The aim is to find the biaxial strain in the (001) plane at which the strain normal to the plane of BaMoO4 (I4_1/a) reaches -3.186 %, within 0.300 %. Calculations with PBEsol in VASP are used. Only the settings -3, -1.5, +1.5 and +3 % are accessible to the calculations.

We start at -3 % and obtain 3.374 %. As the value is too high and a crystal that is stretched in a plane usually gets thinner across it, the next run uses -1.5 %. The result is 1.647 %. Fitting a straight line to the last two runs puts the target near +2.7 %. At +3 %, the nearest available setting, the result is -3.015 %. The result meets the target of -3.186 % within tolerance, so the search stops here, after three runs.